The aim is to find the strain along [0001] under uniaxial stress that brings the mean nearest-neighbour distance of Mn3CrGe4 (R3) to 2.4326 Å, with a tolerance of 0.0004 Å. Runs were done with PET-OMat-S in UPET. Apart from -3.6, -2.4, -1.2 and 0 %, no settings are accessible to the runs.

The first run, at -2.4 %, gives 2.4343 Å. The value so far is too high. Since stretching a crystal usually moves its atoms apart, the next run uses -3.6 %, which gives 2.4325 Å. This falls within the tolerance, so the search is complete after two runs. If the runs are interpolated, exactly 2.4326 Å corresponds to about -3.53 %.